Adjustment of share of Y replaced by In to reach a chosen volume per atom for Y2O3 (P2_1/m)

The aim is to find the share of Y replaced by In that brings the volume per atom of Y2O3 (P2_1/m) to 12.122 Å³ within 0.060 Å³, using PBEsol calculations performed in VASP. The available runs are restricted to the settings 0, 12.5, 50, 75 and 100 %.

At 50 %, the first run yields 12.832 Å³. The result lies above the target. To establish the direction, a second calculation is carried out at 0 %, which yields 13.431 Å³. The direction of the last step was wrong. A run at 75 %, on the other side, gives 12.476 Å³. The last step brought the result closer without reaching the target. A further step to 100 % gives 12.148 Å³. The target of 12.122 Å³ is reached at 100 %, where the result is 12.148 Å³, after four runs.

The following table summarises every run in the order in which it was carried out.

| share replaced (%) | volume per atom (Å³) |
|---|---|
| 50 | 12.832 |
| 0 | 13.431 |
| 75 | 12.476 |
| 100 | 12.148 |